For Ta2Nb2VMoN6 (P-6), which strain along [0001] under uniaxial stress gives a volume per atom of 10.91 Å³, within 0.01 Å³? Each run is a PBEsol calculation in SIESTA 5.4.2. The calculations can be done at 0, +1, +2 and +3 % and at no other setting.

A first calculation at 0 % yields 10.85 Å³. Because stretching a crystal usually gives it more volume and the current value is too low, the next setting to try is +2 %. This yields 10.97 Å³. From the last two runs, a straight line puts the target at about +1.0 %. At +1 % the value is 10.91 Å³. The result is close enough to the target 10.91 Å³. No further run is needed.

All runs are collected below. They appear in the order in which they were made.

```
strain (%)  volume per atom (Å³)
0                          10.85
2                          10.97
1                          10.91
```